Which of 12 crystals that contain tin has a mean nearest-neighbour distance of 2.73 Å, within 0.04 Å? The mean nearest-neighbour distance is calculated with PET-OMat-S in UPET, one candidate at a time. The following table gives the known mean atomic mass of every candidate.

| candidate | mean atomic mass (u) |
|---|---|
| ZnSnPbCl6 (P312) | 67.11 |
| Ge5Sn3 (P-43m) | 89.91 |
| MnRh2Sn (Heusler) | 94.87 |
| BaSn2 (Pnma) | 124.92 |
| Ni3Ag3Sn2 (Amm2) | 92.14 |
| VSnBC (P3m1) | 48.12 |
| MnCu2SnS4 (I-4) | 53.62 |
| GeSn3O8 (P2) | 46.40 |
| SnPb2Te2S (Cm) | 136.73 |
| Sn6BiAs3 (R-3m) | 114.60 |
| SrFeSnAsO6 (R3) | 43.31 |
| Co4GeSn (Pmc2_1) | 71.18 |

Within crystals that contain tin, the mean nearest-neighbour distance has mostly been larger where the mean atomic mass is higher, according to earlier results. This rule, limited to crystals that contain tin, steers the choice of candidates.

The first calculation, for Ge5Sn3, gives a mean nearest-neighbour distance of 2.60 Å.

The result falls short, and the next choice is MnRh2Sn, whose mean atomic mass of 94.87 u is higher. It yields 2.72 Å.

The search ends with this crystal, after two runs.